**Determination of the biaxial strain in the (001) plane that yields a prescribed density in Sc2SiGe (Amm2)**

The biaxial strain in the (001) plane at which the density of Sc2SiGe (Amm2) reaches 4.271 g/cm³, within 0.005 g/cm³, is sought here by calculations with PBE in CP2K. The settings considered here are restricted to -0.5, 0, +0.5 and +1 %.

At +0.5 %, a value of 4.200 g/cm³ is obtained.

It is known that stretching a crystal usually lowers its density. With the current value too low, the calculation was therefore repeated at -0.5 %, which yielded 4.272 g/cm³.

The result is therefore sufficiently close to the target of 4.271 g/cm³, and no further runs were needed.

By interpolation between the runs, the target of exactly 4.271 g/cm³ is placed at about -0.486 %.